For Si2GeC (Cm), the biaxial strain in the (010) plane was sought at which the mean nearest-neighbour distance equalled 2.001 Å to within 0.002 Å. All runs used PBE in CP2K. The available runs covered -3.6, -2.4, -1.2 and 0 %, and nothing in between or beyond.

The search started at 0 %, which gave 2.039 Å. Because stretching a crystal usually moves its atoms apart, and because the value so far was too high, the search continued with -1.2 %. This run gave 2.025 Å. A straight line through the last two runs reached the target at about -3.3 %. The nearest available setting was -3.6 %, which gave 2.000 Å. This was within the tolerance, and the search ended after three runs.